I search 9 crystals of space group Pmc2_1 that contain germanium for a formation energy of -0.7562 eV/atom, within 0.0090 eV/atom, calculating each candidate in turn with r2SCAN in the unnamed code. From earlier calculations I already have the volume per atom for every candidate:

| candidate | volume per atom (Å³) |
|---|---|
| Ni2SiGe | 12.595 |
| NiPtSiGe | 14.117 |
| PdPtSiGe | 15.603 |
| Th2SiGe | 25.145 |
| Pt2SiGe | 15.783 |
| NiPdSiGe | 13.998 |
| NiPdGe2 | 14.704 |
| Pd2SiGe | 15.458 |
| PdIrGe2 | 15.850 |

In earlier results for crystals of space group Pmc2_1 that contain germanium, the formation energy mostly went down when the volume per atom went up. This guides the search. For PdIrGe2, the first candidate, the formation energy comes out as -0.4151 eV/atom. Above the target. A crystal with a larger volume per atom comes next, Th2SiGe with 25.145 Å³, giving -0.7582 eV/atom. This is the crystal I was looking for, so the search ends here.